**A crystal with a set electron affinity, chosen from films with (010) faces that contain oxygen**

Among 13 films with (010) faces that contain oxygen, the aim is to find a crystal with an electron affinity of 6.9 eV, within 0.1 eV. The calculations use HSE06 in VASP and treat one candidate at a time. All structures used here had first been relaxed with PBEsol.

Values of the band gap for all candidates come from earlier calculations and are shown here.

```json
[
  {"candidate": "LaYSc2O6(010)", "crystal structure": "Cm", "film": "5.2 Å", "band gap (eV)": 3.847},
  {"candidate": "ZnCdSnO4(010)", "crystal structure": "–", "film": "10 Å, Zn at the surface", "band gap (eV)": 2.535},
  {"candidate": "CdBiBrO2(010)", "crystal structure": "P2_1/m", "film": "4.2 Å", "band gap (eV)": 4.133},
  {"candidate": "Al2O3(010)", "crystal structure": "Pbcn", "film": "9.6 Å", "band gap (eV)": 4.168},
  {"candidate": "AgBiO2(010)", "crystal structure": "C2/m", "film": "7.1 Å", "band gap (eV)": 2.815},
  {"candidate": "MgCd3O4(010)", "crystal structure": "Amm2", "film": "13.0 Å", "band gap (eV)": 1.644},
  {"candidate": "TiSiN2O(010)", "crystal structure": "Cc", "film": "8.7 Å", "band gap (eV)": 2.971},
  {"candidate": "SiO2(010)", "crystal structure": "Pna2_1", "film": "10.6 Å", "band gap (eV)": 5.493},
  {"candidate": "CdPdO3(010)", "crystal structure": "Cc", "film": "21.3 Å", "band gap (eV)": 0.165},
  {"candidate": "SiSnSO3(010)", "crystal structure": "–", "film": "9 Å, S at the surface", "band gap (eV)": 2.178},
  {"candidate": "HfO2(010)", "crystal structure": "P2_1/c", "film": "5.2 Å", "band gap (eV)": 3.100},
  {"candidate": "TaVO5(010)", "crystal structure": "P2_1/m", "film": "9.3 Å", "band gap (eV)": 2.550},
  {"candidate": "V2O5(010)", "crystal structure": "Pmmn", "film": "11.5 Å", "band gap (eV)": 2.584}
]
```

Since earlier results for films with (010) faces that contain oxygen show that those with a larger band gap mostly have a smaller electron affinity, the band gap of each candidate offered a guide to where its electron affinity would lie.

MgCd3O4(010) is calculated first. Its electron affinity is 4.7 eV. With the value too low, a candidate with a smaller band gap follows. CdPdO3(010), whose band gap is 0.165 eV, gives 6.9 eV. This crystal is the one that was looked for, and the search ends after two runs.